Goal: pick, from 11 crystals that contain oxygen, a crystal with a transverse speed of sound of 2.044 km/s within 0.100 km/s. The transverse speed of sound comes from N12 runs in VASP, one candidate at a time.

The table below lists the known mean atomic mass of each candidate.

| candidate | structure | mean atomic mass (u) |
|---|---|---|
| PbO | rock salt | 111.60 |
| BaGeO3 | cubic perovskite | 51.59 |
| BaSrTi2O6 | R3m | 41.67 |
| MgSiO3 | R3c | 20.08 |
| Rb2KNb3O9 | P3m1 | 42.18 |
| BaTiO3 | cubic perovskite | 46.64 |
| Rb2KTaNb2O9 | P3m1 | 48.05 |
| BaSiO3 | cubic perovskite | 42.68 |
| SrO | zinc blende | 51.81 |
| Mg2ZnCdO4 | R-3m | 36.30 |
| SrO | rock salt | 51.81 |

Within crystals that contain oxygen, a higher mean atomic mass mostly means a lower transverse speed of sound, as earlier results show. This trend steers the selection. Starting with Rb2KTaNb2O9, we obtain 2.231 km/s. To bring the value down, we pick a crystal with a higher mean atomic mass, BaGeO3 at 51.59 u. It gives 4.005 km/s. Contrary to the guiding rule, BaGeO3 lands further from the target. The mean atomic mass does not decide the outcome alone, and we go on. To bring the value down, we pick a crystal with a higher mean atomic mass, SrO (zinc blende) at 51.81 u. It gives 2.000 km/s. That result matches the target within the tolerance, and this crystal is the one the search looks for.